Finding a suitable band gap among crystals that contain sulfur

Among 12 crystals that contain sulfur, we search for one whose band gap equals 1.83 eV to within 0.03 eV. Each candidate is calculated in turn with PBE0 in PySCF. The structures used here had previously been relaxed with rev-vdW-DF2. The following table gives the mean atomic mass, already available for all candidates.

| candidate | structure | mean atomic mass (u) |
|---|---|---|
| Mo2Te3S | P3m1 | 101 |
| W2Te3S | P3m1 | 130 |
| ZnGeSeS | P-6m2 | 62 |
| Sn4Se3S | Pm | 93 |
| GeS | Pnma | 52 |
| Ge4TeSe2S | Pm | 76 |
| Sn4TeSe2S | Pm | 99 |
| ZnPbSeS | P-6m2 | 96 |
| Ge2Sn2TeSe2S | Pm | 88 |
| ZnSnSeS | P-6m2 | 74 |
| GePbSeS | Pm | 98 |
| WMoS4 | P-6m2 | 68 |

Earlier results give a useful pointer here: among crystals that contain sulfur, those with a higher mean atomic mass tend, in most cases, to have a smaller band gap.

A first calculation on ZnSnSeS yields 2.05 eV.

This is too high, so a crystal with a higher mean atomic mass is chosen next: Sn4Se3S, with a mean atomic mass of 93 u. It gives 1.76 eV.

Fitting a straight line to the last two results places the target at a mean atomic mass of about 88 u. Among those left, Ge2Sn2TeSe2S with 88 u comes closest, and the calculation returns 1.45 eV.

For Ge2Sn2TeSe2S, the value moved the wrong way despite its mean atomic mass, which shows that other factors play a part. The search goes on. As the value is too low, the next candidate should have a lower mean atomic mass. For Ge4TeSe2S, with 76 u, the calculation gives 1.83 eV.

That crystal meets the target within the tolerance, so the search concludes here, having taken four runs.